## Searching crystals of the NiAs type for a target elastic constant C33

Among 9 crystals of the NiAs type, we seek one whose elastic constant C33 is 225.98 GPa, to within 4.00 GPa. Runs in the unnamed plane-wave code with HSE06 give the elastic constant C33 candidate by candidate.

From earlier calculations, the candidates have the following mean nearest-neighbour distances:

```
candidate,mean nearest-neighbour distance (Å)
AuSi,2.6268
PdPb,2.8040
RhPb,2.7364
BaO,2.7360
IrPb,2.7594
AuSn,2.8355
AuPb,2.9009
SrO,2.5667
PtPb,2.7965
```

In crystals of the NiAs type, a larger mean nearest-neighbour distance usually comes with a lower elastic constant C33, according to earlier results. The search relies on this.

We start with AuPb. Its elastic constant C33 comes out as 125.83 GPa.

The result stays under the target. The next candidate, BaO, has a smaller mean nearest-neighbour distance (2.7360 Å) and gives 174.39 GPa.

The value is too low. Next comes AuSi, with a smaller mean nearest-neighbour distance of 2.6268 Å, and it gives 227.71 GPa.

This is the crystal sought. The search takes three runs in all.